I used PBEsol in VASP 6.6.1 to find which of 12 crystals that contain manganese reaches a density of 9.09 g/cm³. The tolerance was 0.30 g/cm³, and each run covered one candidate.

Each candidate's mean atomic mass is already available. I list them below.

```
candidate	mean atomic mass (u)
V3Mn3SnPb (P-6m2)	80.44
Na2Mn2AsP (P4mm)	43.63
BaSrMn2O6 (P4/mmm)	43.08
MnFeCo (Fmm2)	56.57
Ba2TiMnO6 (P4/mmm)	47.35
MnW3 (R-3m)	151.61
MnFe3N (P4/mmm)	47.30
Li2MnF6 (P-3m1)	20.31
MnFe2CuGe2 (P3m1)	62.57
Mn3MoGe4 (R3)	68.91
Mn2CoCuSb2 (P-4m2)	79.31
MnGaNiPt (F-43m)	94.61
```

For crystals that contain manganese, earlier results link the two properties. Those with a higher mean atomic mass mostly have a higher density. I picked candidates on that basis. Ba2TiMnO6 came first. Its density is 6.42 g/cm³. This falls short. Mn3MoGe4 has a higher mean atomic mass, 68.91 u, so I tried it next. It gives 8.42 g/cm³. The linear estimate from the last two results points to a mean atomic mass near 76.13 u. The closest remaining candidate is Mn2CoCuSb2, with 79.31 u. Its result is 7.85 g/cm³. Mn2CoCuSb2 took the result further from the target. That shows the mean atomic mass is only a rough guide. As the value fell short of the target, MnGaNiPt, whose mean atomic mass is higher at 94.61 u, was calculated next and gave 11.93 g/cm³. A straight line through the last two results puts the target at a mean atomic mass of about 83.96 u. V3Mn3SnPb comes nearest among those left, at 80.44 u. It gives 9.25 g/cm³. This is the one. The search among the crystals stops here.